At which biaxial strain in the (10-10) plane does the mean nearest-neighbour distance of Hf4TiCN4 (R3m) reach 2.20 Å, within 0.01 Å? This is answered with PBE calculations in VASP. Only the following settings can be run: -4.5, -3, -1.5 and 0 %.

At -4.5 % the result is 2.18 Å.
So far the result is too low. From physics we know that stretching a crystal usually moves its atoms apart. Following that, the next run is at -1.5 %, which gives 2.22 Å.
Drawing a straight line through the last two points puts the target near -3.0 %. We run at -3 %, the closest setting, and get 2.20 Å.
This is within the tolerance, so the search stops here.

All runs from this search are collected below in the order they were carried out.

```
strain (%)	mean nearest-neighbour distance (Å)
-4.5	2.18
-1.5	2.22
-3	2.20
```